**The biaxial strain in the (0001) plane at which CdAs2O6 (P-31m) attains a specified strain normal to the plane**

The strain normal to the plane of CdAs2O6 (P-31m) is to be brought to 0.63 %, within 0.10 %, by adjusting the biaxial strain in the (0001) plane. All runs use PBEsol in VASP. The runs were restricted to -1.5, -0.75, +0.75 and +1.5 %, and no other settings can be evaluated.

Starting at +0.75 %, the value obtained is -0.65 %. At this stage the result is too low. It is known that a crystal that is stretched in a plane usually gets thinner across it. The search therefore moves to -0.75 %, where the value is 0.69 %. This lies within the tolerance, and the search ends here.